Our goal is a crystal with a Young's modulus of 66.72 GPa, within 10.00 GPa, among 11 crystals of four elements. With PET-MAD-S 1.6 in UPET, we calculate one candidate at a time until we find one.

From earlier calculations we know the volume per atom of each candidate, and these values are collected in the table that follows.

<table>
<tr><th>candidate</th><th>structure</th><th>volume per atom (Å³)</th></tr>
<tr><td>Hf2Mo2CN3</td><td>R-3m</td><td>11.2</td></tr>
<tr><td>TiSi2Ge4Sn</td><td>P-42m</td><td>24.2</td></tr>
<tr><td>Zr2Hf2C3N</td><td>R3m</td><td>12.6</td></tr>
<tr><td>NaLiBrCl</td><td>R3m</td><td>21.3</td></tr>
<tr><td>In3Au8Pd4Bi</td><td>I4/mmm</td><td>18.0</td></tr>
<tr><td>Cd2Ge2AsP3</td><td>C2</td><td>23.1</td></tr>
<tr><td>ZnCd2HgSe4</td><td>Cm</td><td>27.4</td></tr>
<tr><td>WGe4PbO8</td><td>P2/m</td><td>16.0</td></tr>
<tr><td>Cs2RbBiH6</td><td>Fm-3m</td><td>23.2</td></tr>
<tr><td>GeBi2Te2Se2</td><td>R3m</td><td>28.9</td></tr>
<tr><td>Ga3Au2Ir2Sn3</td><td>Pm</td><td>19.6</td></tr>
</table>

Among crystals of four elements, earlier results show that the Young's modulus is mostly lower when the volume per atom is larger, which gives us a sensible order in which to test the candidates. Our first choice is Cd2Ge2AsP3. Its Young's modulus is 85.65 GPa. The result lies above the target. Following the rule of thumb, we pick a crystal whose volume per atom is larger, namely TiSi2Ge4Sn (24.2 Å³), and obtain 59.07 GPa. This matches the target of 66.72 GPa, so the search stops after two runs.